You wanted to know at which biaxial strain in the (0001) plane GaS (P6_3/mmc) has a mean nearest-neighbour distance of 2.3404 Å, to within 0.0020 Å. I ran r2SCAN+D3(BJ) in the unnamed plane-wave code at several settings to find out. The setup allows runs at -1.5, 0, +1.5 and +3 %, but not at any other setting.

The first run, at 0 %, gave 2.3257 Å. With the current value too low, and given that stretching a crystal usually moves its atoms apart, the sensible next step was +3 %. It produced 2.3580 Å.

A straight line through the last two runs reaches the target at about +1.4 %. The nearest setting available is +1.5 %, which gave 2.3416 Å. That was close enough, so the search ended after three runs.

In case it helps, the table below has each of these runs, in the order they were made.

| strain (%) | mean nearest-neighbour distance (Å) |
|---|---|
| 0 | 2.3257 |
| 3 | 2.3580 |
| 1.5 | 2.3416 |